### Target band gap in crystals that contain sulfur: candidate search

Search among 12 crystals that contain sulfur for a band gap of 3.03 eV, within 0.10 eV. Method: PBEsol in CP2K 2026.2, one candidate per run. Known mean atomic mass for all candidates:

| candidate | mean atomic mass (u) |
|---|---|
| Cr3Ag2TeSeS5 (P3) | 61.55 |
| Hg2Sn2PbS5 (I4/mmm) | 100.61 |
| Lu2AlGaS5O (Cm) | 62.29 |
| LiCrSeS (Cm) | 42.49 |
| Cd2Sn2PbS5 (I4/mmm) | 82.97 |
| NiAsS (P2_13) | 55.23 |
| MgAl2S4 (Pnma) | 29.50 |
| GaAuS2 (I-42d) | 82.70 |
| CdSO4 (Pmn2_1) | 34.74 |
| CdS (P6_3mc) | 72.23 |
| Zn3HgS4 (P-43m) | 65.62 |
| MgZnS2 (P-4m2) | 38.45 |

Earlier results for crystals that contain sulfur show that those with a higher mean atomic mass mostly have a smaller band gap. This guides the choice of candidates. First candidate: CdS. Its band gap is 0.98 eV. That is too low. Next comes a crystal with a lower mean atomic mass: MgZnS2, at 38.45 u. It gives 2.36 eV. Below target. MgAl2S4, whose mean atomic mass is lower at 29.50 u, gives 2.99 eV. This crystal satisfies the search for 3.03 eV. Total: three runs.